We have 12 crystals that contain antimony and want one with a band gap of 1.59 eV, allowing 0.10 eV. Calculations with r2SCAN in VASP 6.6.1 are made for one candidate at a time. The crystal structures used here had been relaxed beforehand with PBEsol. Each candidate's mean atomic mass is already available. The table below collects these values.

| candidate | mean atomic mass (u) |
|---|---|
| Al4Sb3P (Pmm2) | 63 |
| K2Hg2SbP (P-6m2) | 105 |
| In2SbAs (P-4m2) | 107 |
| LiNbAlSbO6 (Pm) | 34 |
| GaFeSb2O6 (R3) | 47 |
| MnCo2Sb (Heusler) | 74 |
| Al2GaInSbAs3 (P1) | 73 |
| Al3SbP2 (P3m1) | 44 |
| LaPdSb2 (P4/nmm) | 122 |
| Ga6InSb5N2 (R3m) | 84 |
| Ga3Sb2As (Imm2) | 88 |
| Y4TaNb2SbO16 (C2) | 46 |

Earlier results for crystals that contain antimony show that those with a higher mean atomic mass mostly have a smaller band gap. We use this to guide the choice.

Starting with K2Hg2SbP, we obtain 0.00 eV. The value lies below the target. Moving to a lower mean atomic mass, we calculate Al2GaInSbAs3, whose mean atomic mass is 73 u, and get 1.06 eV. A straight line through the last two results puts the target at a mean atomic mass of about 57 u. Among the crystals left, Al4Sb3P comes nearest, with 63 u, and it gives 0.90 eV. Here the rule of thumb fails: the result for Al4Sb3P moved away from the target. The mean atomic mass alone does not fix the outcome, and we keep searching. Since we are below the target, we choose a crystal with a lower mean atomic mass. Y4TaNb2SbO16, at 46 u, gives 3.78 eV. The result is above the target. We therefore try GaFeSb2O6, with a higher mean atomic mass of 47 u, and obtain 1.53 eV. This crystal meets the requirement, which completes the search.